Calculations with PET-OMat-S in UPET serve to establish the biaxial strain in the (0001) plane at which ScGaN2 (R-3m) attains a volume per atom of 10.793 Å³, within 0.020 Å³. The available runs are restricted to the settings -1, -0.5, 0, +0.5 and +1 %.

The first run, at +0.5 %, gives 10.750 Å³.

It is known that stretching a crystal usually gives it more volume. With the present value too low, the appropriate next setting is +1 %, and it gives 10.830 Å³. Neither +0.5 % nor +1 %, which are neighbours among the available settings, gives a result within the tolerance, although the target of 10.793 Å³ lies between them. The nearest is +1 % with 10.830 Å³. Interpolating linearly, the target would be reached at about +0.77 %.